## Which of the crystals that contain sulfur has the wanted band gap

This search goes through 8 crystals that contain sulfur to find a band gap of 1.64 eV, within 0.04 eV. We calculate the band gap with G0W0@PBEsol in VASP for one crystal at a time. r2SCAN provides the relaxed crystal structures that these calculations start from.

The known mean atomic mass of all candidates appears in the following table.

```
candidate         mean atomic mass (u)
YTlS2 (R-3m)                     89.35
CaTiSO2 (P4/mmm)                 30.40
InTlS2 (I4/mcm)                  95.83
Li3PS4 (I-42m)                   22.50
TlBiS2 (R-3m)                   119.37
CaCu2SiSeS3 (Cm)                 46.30
ZrS2 (Pca2_1)                    51.78
TiSnS4 (P-4m2)                   49.14
```

Earlier results for crystals that contain sulfur guide the search. In these crystals, the band gap is mostly smaller when the mean atomic mass is higher.

We begin with YTlS2 and obtain 2.22 eV. This is too high, so the next candidate has a higher mean atomic mass: InTlS2, with 95.83 u. It gives 1.63 eV. So the search ends here, with the crystal it looks for.